For Al2Cu (CdI2 type), the goal is a Fermi velocity of 10.033 ×10⁵ m/s within 0.005 ×10⁵ m/s, and the strain along [1-100] under uniaxial stress that gives it is sought through PBE calculations in FLEUR. All calculations start from structures previously relaxed with PBEsol. Runs are possible at 0, +0.5, +1 and +1.5 % only, so the answer has to be one of these settings.

The search begins at 0 %, with a result of 10.046 ×10⁵ m/s. A value above the target came from the very first run, which used an extreme setting. Only the settings on the opposite side are left, and +1 % is tried next, giving 9.996 ×10⁵ m/s.

With the target bracketed by the runs at 0 % and +1 %, a setting in between, +0.5 %, comes next and yields 10.033 ×10⁵ m/s. Here the target of 10.033 ×10⁵ m/s is met within the tolerance, after three runs in total.

The complete set of runs, in the order in which they were made, is given in the table below.

```json
[
  {"strain (%)": 0, "mean Fermi velocity (×10⁵ m/s)": 10.046},
  {"strain (%)": 1, "mean Fermi velocity (×10⁵ m/s)": 9.996},
  {"strain (%)": 0.5, "mean Fermi velocity (×10⁵ m/s)": 10.033}
]
```